We are given 10 crystals of space group I-43m that contain fluorine. We look for one whose lattice parameter a equals 8.098 Å to within 0.010 Å. Each candidate is calculated separately with PBE+U in VASP. The following table lists the mean atomic mass of each candidate, which is known beforehand.

```
candidate	mean atomic mass (u)
Cr4Co3O6F6	31.3
Ga4Ni3O6F6	35.0
Mg3Cr4O6F6	25.8
Ni3As4O6F6	36.1
Sc4Ni3O6F6	29.8
Fe3Sb4O6F6	45.5
Mn3P4O6F6	26.2
Fe3Bi4O6F6	63.9
Zn3Cr4O6F6	32.3
Mn3Pd4O6F6	42.1
```

For crystals of space group I-43m that contain fluorine, earlier results link the mean atomic mass to the lattice parameter a. A higher mean atomic mass mostly comes with a larger lattice parameter a. The search follows this trend.

A first calculation for Zn3Cr4O6F6 yields a lattice parameter a of 8.211 Å. We are above the target. We therefore move to a lower mean atomic mass. The candidate Mg3Cr4O6F6 has 25.8 u and gives 8.098 Å. That is close enough to 8.098 Å. This crystal is our answer.